### Looking through crystals that contain tantalum for a crystal with a given maximum zone-centre phonon frequency without LO shift

Among 13 crystals that contain tantalum, we look for a maximum zone-centre phonon frequency without LO shift of 520 cm⁻¹, give or take 20 cm⁻¹. The candidates are calculated one after another using MACE-MPA-0 in MACE 0.3.16.

Earlier work has given us the mean nearest-neighbour distance for all candidates, shown in the following table.

| candidate | structure | mean nearest-neighbour distance (Å) |
|---|---|---|
| TaNb3C4 | Pmmm | 2.24 |
| Y2TaPO8 | Cm | 1.89 |
| TaCuO3 | Cmcm | 1.91 |
| LuTaO4 | P2_1 | 2.04 |
| HfTa5Ge3C3 | P3m1 | 2.21 |
| TaNb2CN2 | P3m1 | 2.24 |
| Ta2NbRuO8 | Cmmm | 2.01 |
| Ta2Zn2O7 | C2/m | 1.91 |
| TaCoNi3Ge | P3m1 | 2.39 |
| TaNbMo2P4 | Pmm2 | 2.46 |
| TaAsP | C2/m | 2.49 |
| ZrTaCN | P4/mmm | 2.27 |
| HfTi2TaSi4 | Pmm2 | 2.59 |

Earlier results give us a hint for crystals that contain tantalum. Those whose mean nearest-neighbour distance is larger mostly have a maximum zone-centre phonon frequency without LO shift that is lower, so we pick candidates with that in mind.

First up is LuTaO4. Its maximum zone-centre phonon frequency without LO shift is 776 cm⁻¹.

We need to come down, so we try a larger mean nearest-neighbour distance: ZrTaCN at 2.27 Å, which gives 516 cm⁻¹.

This crystal is the one we were looking for, and the search stops here.